Goal: find the share of Ti replaced by Sn at which the lattice parameter c of TiO2 (P6_3/mmc) reaches 9.62 Å, within 0.03 Å. Calculations with PBEsol in Quantum ESPRESSO 7.5 are used to answer this. We can run at 0, 25, 50, 75 and 100 %, with nothing in between.

Starting point 75 % yields 10.06 Å. Above target so far. To find out which way to go, the next run is at 25 % and gives 9.78 Å. Right direction, too short a step. Moving on to 0 % gives 9.62 Å. This meets the tolerance. Search finished.

The table below collects every run so far, in order of execution.

\begin{tabular}{lr}
\hline
share replaced (\%) & c (Å) \\
\hline
75 & 10.06 \\
25 & 9.78 \\
0 & 9.62 \\
\hline
\end{tabular}